# Solution sheet: electron affinity of films with (100) faces that contain sulfur

We look for a crystal with an electron affinity of 2.7 eV, allowing 0.1 eV. There are 12 candidates, all films with (100) faces that contain sulfur. The calculations use HSE06@PBE in GPAW, one candidate at a time. All structures had been relaxed with PBEsol first. That is a different method from the one used here. Each candidate has a known band gap from earlier calculations. See the table.

| candidate | crystal structure | film | band gap (eV) |
|---|---|---|---|
| GaInS2(100) | Pmn2_1 | 9.4 Å | 2.0 |
| In2SeS(100) | Pmn2_1 | 4.0 Å | 1.9 |
| Zn2CdSeS2(100) | Imm2 | 3.9 Å | 3.3 |
| Na2LiH3S3(100) | – | 11 Å, Li at the surface | 4.2 |
| Ba2ZrS4(100) | I4/mmm | 7.4 Å | 2.0 |
| LiGaS2(100) | Pmn2_1 | 9.5 Å | 3.5 |
| Sr2MgB2S6(100) | C2/m | 4.8 Å | 3.0 |
| Mg3Se2S(100) | I-4m2 | 4.1 Å | 4.1 |
| Al2In2S5O(100) | C2 | 18.1 Å | 1.8 |
| Zn5Te2S3(100) | C2 | 17.8 Å | 2.0 |
| Cd2PbS3(100) | Imm2 | 6.3 Å | 2.3 |
| BaZrS3(100) | Pnma | 14.2 Å | 2.3 |

Earlier results for films with (100) faces that contain sulfur help here. In these, the electron affinity is mostly smaller when the band gap is larger.

First candidate: GaInS2(100). Result: 4.3 eV. The value is too high. A larger band gap should help, so we try Mg3Se2S(100) (4.1 eV). It gives 2.7 eV. The result meets 2.7 eV. This is the crystal we sought, found after two runs.